The question addressed was at which share of Zr replaced by Sc the mean nearest-neighbour distance of ZrN (rock salt) attains 2.265 Å, within 0.002 Å. It was answered by PBEsol calculations performed with VASP 6.6.1. For this search, computations are limited to the settings 0, 25, 50, 75 and 100 %.

The first run, at 75 %, gave 2.245 Å. The first value lies below the target. To establish which way to proceed, a second run was carried out at 25 %. The result was 2.266 Å. The target of 2.265 Å is thus met within the tolerance, and the search is ended after two runs.